For HfSeS (single layer), we search for the biaxial strain in its plane that gives a minimum direct gap of 1.34 eV within 0.02 eV, calculating each setting with r2SCAN+rVV10 in VASP. We did not relax the structures again, since they had already been relaxed with r2SCAN. Keep in mind that calculations are available only at -1, 0, +1 and +2 %, so the answer has to be one of these settings.

At +2 %, the first calculation yields 1.45 eV. Result of the first run, at an extreme setting: too high. Settings on one side are therefore excluded, and +1 % is run next. It gives 1.33 eV. That is close enough to the target of 1.34 eV, and the search ends after two runs.